# Determination of the biaxial strain in the (110) plane at which ZnCd6S7 (I-4m2) attains a target volume per atom

The biaxial strain in the (110) plane at which the volume per atom of ZnCd6S7 (I-4m2) reaches 23.2 Å³, within 0.1 Å³, was sought by calculations at the Stillinger-Weber level with LAMMPS. Runs are available at -3, -2, -1 and 0 % only.

Initially, 0 % was used, and 24.0 Å³ was obtained.
A value that is too high has been obtained up to this point. Since stretching a crystal usually gives it more volume, the setting −1 % is selected next, and the result is 23.7 Å³.
A straight line through the last two runs reaches the target at about −2.7 %. The nearest available setting, −3 %, was used next and gave 23.1 Å³.
The target of 23.2 Å³ is thus met within the tolerance, and the search is ended after three runs.